Calculations with PBE in GPAW are used to find the pressure at which the Fermi velocity of Mo (bcc) comes to 8.3 ×10⁵ m/s, within 0.1 ×10⁵ m/s. The choice is limited to 0, 5, 10 and 20 GPa, since these are the only settings at which runs can be made.

A first run is made at 0 GPa. It gives 7.8 ×10⁵ m/s.

The search began at the edge of the available settings, where the result came out too low. This leaves one direction open, and the run with 5 GPa gives 7.9 ×10⁵ m/s.

The last two results, joined by a straight line, reach the target at about 25.0 GPa. A run at 20 GPa, the nearest setting, gives 8.3 ×10⁵ m/s.

This is close enough to the target to fall within the tolerance, and the search finishes with three runs.